Here the search is over 16 crystals of space group C222 for a minimum optical phonon frequency of 103.44 cm⁻¹, allowing 4.00 cm⁻¹. The calculations are done one at a time with PET-OMat-S in UPET. The table below lists the bulk modulus of each candidate, as known from earlier calculations.

| candidate | bulk modulus (GPa) |
|---|---|
| TiNb2Si6 | 161 |
| Ta2WSi6 | 195 |
| NiAuSn8 | 49 |
| NiAgSn8 | 45 |
| Al8Cu3Pt | 102 |
| TaV2Ge6 | 141 |
| ZrTaV2Si8 | 160 |
| NiCuSn8 | 43 |
| Ta2VSi6 | 180 |
| ZnFeSn8 | 50 |
| Ta2NbSi6 | 178 |
| Ta3Si4Ge2 | 170 |
| HfTa2VO8 | 153 |
| Nb2CrSi6 | 177 |
| HfNb2O6 | 65 |
| Ti2NbGe6 | 122 |

Earlier results show that, for crystals of space group C222, those with a higher bulk modulus mostly have a higher minimum optical phonon frequency. The choice of candidates follows this.

I started with TiNb2Si6, whose minimum optical phonon frequency comes out as 134.26 cm⁻¹. This is too high. Going to a lower bulk modulus leads to Ti2NbGe6, at 122 GPa, which gives 90.07 cm⁻¹. The linear estimate from the last two results is a bulk modulus of roughly 134 GPa. TaV2Ge6, with 141 GPa, is the closest of those left, and its result is 101.62 cm⁻¹. With 101.62 cm⁻¹, TaV2Ge6 is within tolerance, and the search stops after three runs.